This entry finds the pressure at which the lattice parameter a of ZnCdSeS (P3m1) reaches 3.90 Å, within 0.01 Å. Calculations with MACE-MPA-0+D3(BJ) in MACE 0.3.16 supply each value. Only the settings 0, 2, 4 and 6 GPa are available for this search.

Starting at 4 GPa, the calculation gives 3.94 Å. So far the result is too high, and pressure usually shortens the lattice parameters. The next run therefore uses 6 GPa and yields 3.90 Å. With this result inside the tolerance, the search concludes after two runs.